## A crystal with a chosen elastic constant C11 among crystals of space group P3m1

The task is to find which of 11 crystals of space group P3m1 has an elastic constant C11 of 99 GPa, to within 4 GPa. We work through the candidates one by one. The calculations use PET-MAD-S 1.6 in UPET. We already have the mean nearest-neighbour distance for each candidate from earlier calculations. Here they are.

<table>
<tr><th>candidate</th><th>mean nearest-neighbour distance (Å)</th></tr>
<tr><td>GaBSbP</td><td>2.145</td></tr>
<tr><td>LuCdCuAs2</td><td>2.599</td></tr>
<tr><td>GaIn2BiP2</td><td>2.518</td></tr>
<tr><td>AlGaIn2Sb4</td><td>2.723</td></tr>
<tr><td>Hf2GeSnC2</td><td>2.219</td></tr>
<tr><td>Ga2SbAsN2</td><td>2.141</td></tr>
<tr><td>Si2Sn3Pb3</td><td>2.701</td></tr>
<tr><td>ZnSnTeSe</td><td>2.647</td></tr>
<tr><td>MgCu5Se3S3</td><td>2.284</td></tr>
<tr><td>InAuS2</td><td>2.458</td></tr>
<tr><td>Hg3TeSeS</td><td>2.650</td></tr>
</table>

Earlier results for crystals of space group P3m1 show a trend. Those with a larger mean nearest-neighbour distance mostly have a lower elastic constant C11. I used this to choose the next candidate.

1. First we calculate InAuS2. It gives 93 GPa.
2. That value is too low. We move to a smaller mean nearest-neighbour distance and take MgCu5Se3S3, whose mean nearest-neighbour distance is 2.284 Å. The result is 102 GPa.

The value is close enough to 99 GPa. This crystal is the answer.